**Identifying a crystal with a target lattice parameter a among crystals of space group P4_2/mnm that contain oxygen**

Which of 9 crystals of space group P4_2/mnm that contain oxygen has a lattice parameter a of 4.86 Å, within 0.02 Å? We calculated the lattice parameter a with PBEsol in Quantum ESPRESSO, one candidate at a time. The mean atomic mass of each candidate is already known and is listed below.

```
candidate,mean atomic mass (u)
GeO2,35
BeO,13
ZrO2,41
HfO2,70
MgSb2O6,40
TiO2,27
CdO,64
MgP2O6,20
CaTa2O6,55
```

Earlier results for crystals of space group P4_2/mnm that contain oxygen show that those with a higher mean atomic mass mostly have a larger lattice parameter a. This trend was used to guide the choice among the candidates.

The first candidate, MgP2O6, gives a lattice parameter a of 4.24 Å.

Since the result is too low, ZrO2, whose mean atomic mass is higher at 41 u, was calculated next, giving 4.85 Å.

This agrees with the target of 4.86 Å within the tolerance, so this crystal is the one sought, identified after two runs.